We searched 9 crystals that contain titanium for a maximum zone-centre phonon frequency without LO shift of 622.10 cm⁻¹ (tolerance 10.00 cm⁻¹), calculating one candidate after another with rev-vdW-DF2 in CP2K.

The volume per atom of each candidate is already known from earlier calculations:

| candidate | volume per atom (Å³) |
|---|---|
| TiH2 (fluorite) | 7.10 |
| HfTiS4 (P3m1) | 20.89 |
| SrTiO3 (cubic perovskite) | 12.11 |
| Ti2Si (R-3m) | 17.32 |
| TiAl (P4/mmm) | 16.12 |
| TiSn (P6_3/mmc) | 27.35 |
| TiGe (zinc blende) | 24.91 |
| TiO2 (I4_1/amd) | 11.55 |
| Ti2AlMo (Heusler) | 15.85 |

For crystals that contain titanium, earlier results show that a larger volume per atom mostly goes with a lower maximum zone-centre phonon frequency without LO shift. The choice of candidate follows this. We began with Ti2Si, which gives 406.67 cm⁻¹. Too low. A smaller volume per atom should help, so SrTiO3 (12.11 Å³) comes next, giving 508.17 cm⁻¹. That is too low, so next is a crystal with a smaller volume per atom: TiO2, at 11.55 Å³. It gives 617.83 cm⁻¹. This is the crystal sought, so the search ends here.